## Finding the biaxial strain in the (100) plane that gives LaLuTa2O8 (C2) a chosen volume per atom

For LaLuTa2O8 (C2), the question is which biaxial strain in the (100) plane gives a volume per atom of 12.635 Å³ within 0.030 Å³. It is answered with PBEsol calculations, run in GPAW 26.7.0. Calculations can be run only at the settings -3.6, -2.4, -1.2 and 0 %, so the answer has to be taken from among these values.

The result of the first run, at −1.2 %, is 12.456 Å³.

It is known that stretching a crystal usually gives it more volume. As the value obtained so far is too low, the search moves to 0 %, and the result there is 12.639 Å³. With 12.639 Å³ at 0 %, the target is reached. In total, two runs were made.